**Which share of W replaced by Mo yields the wanted formation energy in WO3 (P6/mmm)**

The goal is the share of W replaced by Mo at which WO3 (P6/mmm) has a formation energy of -2.0805 eV/atom, to within 0.0200 eV/atom. Each run uses PBE in the unnamed code. Calculations can be done for 0, 33.3, 66.7 and 100 % and for no other setting.

We start at 66.7 % and get -1.9426 eV/atom.

The value is too high. One run cannot tell the direction. We try 33.3 % next and get -2.0370 eV/atom.

The direction was right, the step too small. Next is 0 %, which gives -2.1323 eV/atom.

0 % and 33.3 % are neighbours, and the target of -2.0805 eV/atom falls between their results. Neither is close enough. The better of the two is 33.3 %, at -2.0370 eV/atom. Between them, a straight line crosses -2.0805 eV/atom at about 18 %.